**Finding the strain along [0001] under uniaxial stress at which AlIn2P3 (P3m1) reaches a target volume per atom**

The aim of this part is to find the strain along [0001] under uniaxial stress at which the volume per atom of AlIn2P3 (P3m1) reaches 24.58 Å³, to within 0.02 Å³, using GFN1-xTB calculations in tblite. Only the settings -1.6, -0.8, 0, +0.8 and +1.6 % were available for the runs.

The search begins at −0.8 %, where the result is 24.53 Å³. Physics gives a clear hint here: stretching a crystal usually gives it more volume. With the value too low, the next setting to try was 0 %, and it produced 24.61 Å³. Neither −0.8 % nor 0 % meets the tolerance, although the target of 24.58 Å³ lies between their results and the two settings are neighbours. The closest result is 24.61 Å³, from 0 %. Drawing a straight line between both results gives about −0.30 % for the target.